Target minimum direct gap of W2MoSi6 (C222) via control of strain along [001] under uniaxial stress

This search determines the strain along [001] under uniaxial stress that brings the minimum direct gap of W2MoSi6 (C222) to 0.94 eV, within 0.01 eV. Calculations use HSE06 and are performed in VASP 6.6.1. Structures used in these calculations had been relaxed with PBEsol. Runs are available only at the following settings: -1.5, -1, -0.5 and 0 %.

The initial calculation at 0 % yields 1.02 eV. The initial run, at the outermost available setting, gave a value that is too high. One side of the range is left. -1 % is tried next and yields 0.94 eV. This meets the target within the tolerance, which concludes the search.